Strain along [100] under uniaxial stress needed for a chosen maximum zone-centre phonon frequency without LO shift in KNbO3 (P4mm)

At what strain along [100] under uniaxial stress does the maximum zone-centre phonon frequency without LO shift of KNbO3 (P4mm) reach 576 cm⁻¹, within 1 cm⁻¹? Calculations with PBEsol in VASP were used to find out. Calculations are available only at the following settings: 0, +0.8, +1.6 and +2.4 %.

Starting from 0 %, the first result is 584 cm⁻¹.

The first run sat at one end of the available settings and its value came out too high. That leaves only the settings on one side, so the next run uses +0.8 %, which gives 576 cm⁻¹. That is close enough to the target of 576 cm⁻¹, and the search ends.